Calculations with SCAN in VASP 6.6.1, one candidate at a time, look for an ionisation energy of 4.9 eV within 0.1 eV among 11 films with (010) faces. Crystal structures relaxed with PBE before these calculations.

Known band gaps of the candidates, taken from earlier calculations, are listed below.

| candidate | crystal structure | film | band gap (eV) |
|---|---|---|---|
| AlGa2As2P(010) | Imm2 | 4.0 Å | 2.00 |
| Si4SeO7(010) | – | 9 Å, Se at the surface | 1.03 |
| BeCd2Se2S(010) | Imm2 | 18.4 Å | 1.57 |
| YScInN3(010) | – | 7 Å, Y at the surface | 1.57 |
| TiSnO4(010) | Cmmm | 10.1 Å | 1.93 |
| Ga5Sb2As3(010) | Cm | 8.4 Å | 0.97 |
| PbCO3(010) | Pnma | 5.2 Å | 4.11 |
| Si2N2O(010) | Cmc2_1 | 11.1 Å | 3.47 |
| NbVO5(010) | Cm | 5.6 Å | 2.37 |
| Zn2Cd3TeSe4(010) | Cm | 4.3 Å | 2.34 |
| AlGa2AsPN(010) | – | 7 Å, As at the surface | 2.04 |

Previous results for films with (010) faces mostly pair a larger band gap with a higher ionisation energy, and candidates are chosen accordingly.

Starting with PbCO3(010): ionisation energy 7.0 eV. The value is above the target, so the next candidate has a smaller band gap. This is Zn2Cd3TeSe4(010) (2.34 eV), which gives 5.9 eV. Above the target, so a smaller band gap is tried next. BeCd2Se2S(010), at 1.57 eV, gives 5.7 eV. The result is too high, which points to a smaller band gap. The next candidate is therefore Ga5Sb2As3(010), with a band gap of 0.97 eV, and it gives 4.9 eV. Close enough to 4.9 eV, so this is the crystal sought.